Which of 11 crystals that contain lanthanum has an elastic constant C11 of 92.8 GPa, within 2.0 GPa? Candidates are calculated one at a time with LDA in the unnamed code.

Earlier calculations provide the volume per atom for all candidates, as listed below.

```
candidate,volume per atom (Å³)
LaYAl2O6 (P4/mmm),10.047
La2MnRuO6 (Fm-3m),11.264
LaNbSi2O8 (I-4m2),11.502
BaLaTi2O6 (Fm-3m),11.889
LaAl2BiO6 (P4/mmm),10.368
BaLaZr2O6 (Fm-3m),14.004
La2MnFeO6 (Fm-3m),10.743
LaNbSiGeO8 (I-4m2),11.873
LaNbGe2O8 (I-4m2),12.333
LaH2 (fluorite),14.310
LaFeO3 (cubic perovskite),10.648
```

For crystals that contain lanthanum, earlier results indicate that the elastic constant C11 is mostly lower when the volume per atom is larger. This rule guided the next choice.

LaNbGe2O8 is calculated first. Its elastic constant C11 is 332.8 GPa.

Since the value is too high, the next candidate should have a larger volume per atom. LaH2 (14.310 Å³) is chosen and gives 94.0 GPa.

With this result the search is complete: this crystal is the one required.